Problem: at which strain along [1-100] under uniaxial stress does the volume per atom of TiMoN2 (P-3m1) reach 9.914 Å³, to within 0.007 Å³? This is answered by calculations with MACE-MPA-0 in MACE. Only 0, +1, +2 and +3 % may be used as settings for the runs.

Run 1 at +3 %: 10.052 Å³.

The value so far is too high. Since stretching a crystal usually gives it more volume, the next setting to try is +1 %, which gives 9.959 Å³.

A straight line through the two latest results meets the target near 0.0 %, so the next run is at 0 %: 9.914 Å³.

The result agrees with the target of 9.914 Å³ within the tolerance, so no further runs are needed.